The question here is at which strain along [100] under uniaxial stress the minimum direct gap of Tl2ICl (Amm2) reaches 2.44 eV, within 0.01 eV. We answer it with HSE06 calculations in VASP 6.6.1. The geometries were taken from an earlier relaxation with PBEsol. The calculations are restricted to the following settings: -4.5, -3, -1.5 and 0 %.

The first run, at 0 %, gives 2.35 eV. The starting setting was at one end of the range, and the value it produced is too low. This leaves only settings on one side to try. We therefore continue with -1.5 %, which yields 2.37 eV. The direction was right and the step too short. A run further on, at -3 %, gives 2.40 eV. From a straight line through the latest two values, the target falls at roughly -5.0 %. Running the nearest setting, -4.5 %, gives 2.43 eV. This is within the tolerance of the target, so the search ends here.